## BAs (zinc blende): choice of pressure for a target band gap

Question: which pressure brings the band gap of BAs (zinc blende) to 1.142 eV, within 0.005 eV? Method: revPBE in FLEUR MaX-R8.1. Before these calculations, each structure had been relaxed with PBEsol. Calculations can be run at 0, 4, 8, 12 and 16 GPa and at no other settings.

The first run, at 16 GPa, gives 1.092 eV. The search began at the end of the range. That first value was too low. So the remaining settings all lie on one side. Next comes 12 GPa, which gives 1.117 eV. The last two points, joined by a straight line, meet the target at about 8.0 GPa. The closest setting on offer is 8 GPa. There the value is 1.143 eV. This lies close enough to the target of 1.142 eV. The search stops after three runs.